The aim was to find the pressure for which the lattice parameter a of ZnSn3O4 (P4mm) equals 3.76 Å within 0.01 Å. All runs used r2SCAN+rVV10 in the unnamed plane-wave code. Calculations are available only at the following settings: 0, 1.5, 3, 4.5 and 6 GPa.

The search started at 0 GPa with a result of 3.82 Å. It is known that pressure usually shortens the lattice parameters. As the value so far was too high, the search moved to 3 GPa, where the result was 3.79 Å. A linear estimate from the last two results places the target near 6.0 GPa. At the closest available setting, 6 GPa, we obtain 3.76 Å. With the target of 3.76 Å reproduced within the tolerance, the search is complete.